We used VASP 6.6.1 with PBEsol to work out which strain along [1-100] under uniaxial stress gave CsMnCl3 (R-3m) a transverse strain of 0.84 %, allowing 0.07 % either way. Only the settings -3, -1.5, +1.5 and +3 % are admissible for the calculations.

We opened with a run at +1.5 %. It returned -0.34 %. At this point the value was too low. We knew that a crystal that is stretched in one direction usually shrinks across it, so we moved to -1.5 %, which gave 0.38 %. The linear estimate from the last two runs put the target at about -3.4 %, so we went to -3 %, the nearest available setting. That gave 0.82 %. That met the target. At -3 % we had 0.82 %, close enough to 0.84 %, after three runs.